This search targets a density of states near the Fermi level of 0.54 states/eV per atom, within 0.03 states/eV per atom, among 15 films with (010) faces that contain platinum. Each candidate is calculated separately with PBEsol in VASP. The candidates and their mean nearest-neighbour distance, as obtained in earlier calculations, are:

| candidate | crystal structure | film | mean nearest-neighbour distance (Å) |
|---|---|---|---|
| PtIrSi2(010) | Pmc2_1 | 18.1 Å | 2.3899 |
| TiAl3NiPt(010) | Amm2 | 7.8 Å | 2.5822 |
| Ni2Pd3PtSi3(010) | Amm2 | 15.9 Å | 2.3421 |
| AgAuPt2(010) | C2/m | 7.0 Å | 2.6911 |
| NiPt5Si3(010) | Amm2 | 5.6 Å | 2.3464 |
| Ni3Pt2Si5(010) | – | 8 Å, Pt at the surface | 2.3188 |
| InPtSn(010) | Pmmn | 6.8 Å | 2.7215 |
| NiPtSiGe(010) | Pmc2_1 | 17.7 Å | 2.3397 |
| Al3CoNiPt(010) | Amm2 | 6.2 Å | 2.4669 |
| Pt2Mo(010) | Immm | 9.8 Å | 2.6949 |
| PdPtSi2(010) | Pmn2_1 | 16.6 Å | 2.4119 |
| Ti2CoPtSi2(010) | P2_1/m | 5.6 Å | 2.3866 |
| CoPtSi2(010) | Pmc2_1 | 17.7 Å | 2.2831 |
| ZrPtSi2(010) | Pmc2_1 | 20.8 Å | 2.5391 |
| Pt3Se4S2(010) | C2/m | 3.7 Å | 2.3362 |

Guided by earlier results for films with (010) faces that contain platinum, in which the density of states near the Fermi level is mostly higher where the mean nearest-neighbour distance is larger, the search proceeds accordingly.

Starting with Ni3Pt2Si5(010), we obtain a density of states near the Fermi level of 0.22 states/eV per atom.

Too low: the next candidate needs a larger mean nearest-neighbour distance. ZrPtSi2(010), at 2.5391 Å, yields 0.61 states/eV per atom.

A straight line through the last two results puts the target at a mean nearest-neighbour distance of about 2.4996 Å. Of the remaining candidates, Al3CoNiPt(010) comes nearest (2.4669 Å) and gives 0.55 states/eV per atom.

After three runs, this crystal is identified as the one sought.